At which share of Te replaced by Se does the density of CdTe (zinc blende) reach 5.63 g/cm³, within 0.01 g/cm³? I answer this with PBEsol calculations in Quantum ESPRESSO. My calculations cover 0, 25, 50, 75 and 100 % and nothing else.

The first run, at 0 %, gives 5.80 g/cm³. At the extreme setting used first, the computed value is too high. The remaining settings lie on a single side, and 25 % is taken next. It gives 5.78 g/cm³. The direction was right, the step too small. At 50 %, further on, I get 5.74 g/cm³. The last step helped but not enough, so I go on to 75 %, which gives 5.69 g/cm³. The last step went the right way but not far enough, so I go on to 100 %. It gives 5.63 g/cm³. With this, the search is done. The result is within the tolerance, and it took five runs.